We determine the thickness of a film with (11-20) faces at which the band gap of MgCdSe2 (R3m) reaches 1.95 eV within 0.01 eV, using PBEsol calculations in VASP. All structures had previously been relaxed at the r2SCAN level. We considered exclusively the values 4.3, 6.5, 8.6 and 10.8 Å.

Initially, at 4.3 Å, the value is 2.46 eV. Here the first setting, taken from one end of the range, gave too high a result. Consequently, the search moves to 8.6 Å, which gives 1.95 eV. This value is within the tolerance, and the search stops here after two runs.